Adjusting strain along [0001] under uniaxial stress to reach a chosen band gap in ZnS (R3m)

Aim of this series: the strain along [0001] under uniaxial stress giving ZnS (R3m) a band gap of 2.819 eV within 0.007 eV, found from runs with r2SCAN in VASP. Runs were possible only at -1.5, -0.75, 0, +0.75 and +1.5 %.

Run 1 was made at 0 % and gave 2.776 eV. Since the value was too low and one run gave no direction, the next run was placed at -1.5 %. Result: 2.836 eV.

Fitting a straight line to the last two runs gave about -1.08 %. The closest setting on hand, -0.75 %, was run next and gave 2.819 eV. This result was close enough to the target of 2.819 eV, within the tolerance, and the search was finished.